Matching a wanted minimum direct gap among crystals that contain phosphorus

To find a minimum direct gap of 0.36 eV, within 0.07 eV, among 10 crystals that contain phosphorus, we calculate the minimum direct gap of single candidates in turn, with r2SCAN+rVV10 in VASP 6.6.1. Before these calculations, the structures were relaxed with a different method, r2SCAN. Before any calculation, we already know the mean atomic mass of each candidate, as listed below.

```
candidate     structure  mean atomic mass (u)
AlGaSbP            P3m1                 62.36
MgSiAsP      I2_12_12_1                 39.57
AlInAsP          Pmn2_1                 61.92
Al2Ga6AsP7         P3m1                 47.75
AlGa2AsP2          Imm2                 50.55
ZnSiAsP      I2_12_12_1                 49.84
AlGaIn2P4            Cm                 56.28
Al2AsP             P3m1                 39.96
Ga2In4As3P3        P3m1                 76.37
In3As2P           I-4m2                 87.55
```

Earlier results for crystals that contain phosphorus show that those with a higher mean atomic mass mostly have a smaller minimum direct gap. We use this to guide the choice. First we calculate AlInAsP and find 1.74 eV. Since we are above the target, we choose a crystal with a higher mean atomic mass. In3As2P, at 87.55 u, gives 0.35 eV. That is close enough to the target of 0.36 eV, so this crystal is our answer.